### Finding the strain along [1-100] under uniaxial stress that gives BN (wurtzite) the wanted mean nearest-neighbour distance

At what strain along [1-100] under uniaxial stress does the mean nearest-neighbour distance of BN (wurtzite) come to 1.5684 Å, within 0.0008 Å? This is settled by calculations with SIESTA using PBEsol. Only the settings -1, 0, +1 and +2 % are accessible to the calculations, which restricts the comparison to these points.

The first run, at 0 %, gives 1.5656 Å.

The result so far was too low, and since stretching a crystal usually moves its atoms apart, the next run used +1 %, which gave 1.5684 Å.

This lies within the tolerance, and the search ended there.